**Selecting a crystal by maximum lasting d-shell moment from among crystals that contain oxygen**

Among 9 crystals that contain oxygen, we look for one whose maximum lasting d-shell moment lies within 0.1 μB of 1.9 μB. The calculations use w2dynamics at the PBEsol+DMFT level, one candidate at a time. All structures were first relaxed with r2SCAN and then used unchanged in the calculations. DMFT describes the paramagnet at 600 K.

For reference, the table below lists the maximum instantaneous d-shell moment of every candidate, taken from earlier calculations.

```
candidate   structure  max. instantaneous moment of a d shell (μB)
ZrNiO3            R-3                                          1.9
Mn4C3O           R-3m                                          3.2
Ta2PdO6          Cmmm                                          1.7
NiBiO3           R-3c                                          1.4
TiVO4            Pnc2                                          1.5
AlNi2Cu3O6       C2/m                                          1.8
SrLaNb2O6       I-42m                                          1.6
Mg4NiO5          C2/m                                          1.9
VGaO4            Cmcm                                          1.5
```

The choice of candidate is guided by earlier results for crystals that contain oxygen: in these, the maximum instantaneous d-shell moment and maximum lasting d-shell moment mostly rise together, so a larger maximum instantaneous d-shell moment points to a larger maximum lasting d-shell moment.

We begin with Ta2PdO6, which gives 1.6 μB.

The result lies below the target. We therefore move to a larger maximum instantaneous d-shell moment and try ZrNiO3 (1.9 μB), which gives 1.9 μB.

The value is close enough to 1.9 μB, so this is the crystal required.